Finding the biaxial strain in the (100) plane that gives Fe4Ni5Pt (P2/m) a chosen density

At which biaxial strain in the (100) plane does the density of Fe4Ni5Pt (P2/m) come to 10.684 g/cm³, within 0.030 g/cm³? The following runs with PBEsol in VASP 6.6.1 settle this. In this workflow the setting can take the values -4.5, -3, -1.5 and 0 % and nothing in between.

The search begins with a run at 0 %, which gives 10.453 g/cm³. The next run uses −1.5 %. It was chosen because the value so far is too low and because stretching a crystal usually lowers its density. The result is 10.668 g/cm³. With that, the target is reached within the tolerance and the workflow stops.